At which strain along [100] under uniaxial stress does the band gap of MoO3 (P2_1/m) reach 2.353 eV, within 0.060 eV? Calculations with MVS in VASP answer this. The crystal structures had been relaxed with r2SCAN+rVV10 before these calculations. We can compute results at -3, -1.5, 0, +1.5 and +3 %, and at no other setting.

A first run at -3 % gives 1.715 eV. The search started from an extreme setting. That run gave a value that was too low. All remaining settings therefore lie on one side. The next choice was 0 %, which gave 2.376 eV. This meets the target of 2.353 eV within the tolerance. The search ends after two runs. The runs suggest, by interpolation, that 2.353 eV is reached exactly at about -0.10 %.